Among 16 crystals that contain sulfur, one with a band gap of 0.79 eV, within 0.08 eV, is sought. Candidates are calculated one at a time with PBEsol in Quantum ESPRESSO.

Each candidate's formation energy is known from earlier calculations and appears in the following table.

| candidate | formation energy (eV/atom) |
|---|---|
| Mg7CdTe2S6 (P3m1) | -1.13 |
| KHS (P2_1/m) | -0.80 |
| Zr2Hf2TiS10 (R-3m) | -1.31 |
| Ca3SeS2 (P-6m2) | -2.09 |
| VGaS2 (R-3m) | -0.73 |
| ZnCd3TeSe2S (Amm2) | -0.48 |
| MnCr3S4 (P2/m) | -0.53 |
| CaCo2S4 (spinel) | -0.77 |
| SnS (P4_2/mmc) | -0.18 |
| BaMg3S4 (Pm-3m) | -1.32 |
| Sr4TeS3 (Pm-3m) | -2.01 |
| Mg2SeS (P4/mmm) | -1.36 |
| LiYS2 (R-3m) | -1.92 |
| Al3GaS6 (R-3) | -0.96 |
| Cd2TeS (P3m1) | -0.45 |
| Na3YIn2S6 (C2/m) | -1.22 |

The choice rests on earlier results for crystals that contain sulfur, in which a higher formation energy mostly comes with a smaller band gap.

The first candidate is Cd2TeS, and its band gap comes out as 0.00 eV.

Too low, so the search moves to a lower formation energy. Al3GaS6, at -0.96 eV/atom, gives 1.25 eV.

A straight line through the last two results puts the target at a formation energy of about -0.77 eV/atom. Of those left, CaCo2S4 comes nearest (-0.77 eV/atom), and it gives 0.83 eV.

This crystal meets the target within the tolerance, which ends the search.